Our target is a minimum direct gap of 4.429 eV for Si2N2O (Cmc2_1), within 0.020 eV. We vary the thickness of a film with (110) faces and calculate each setting with r2SCAN in VASP. At present the workflow accepts just the settings 4.7, 9.4, 14.2 and 18.9 Å.

The first result is 4.119 eV, at 4.7 Å. At the outermost setting the first run gives a value that is too low. The remaining candidates all lie on one side, and the next run, with 9.4 Å, gives 4.416 eV. This is within the tolerance, so the search ends.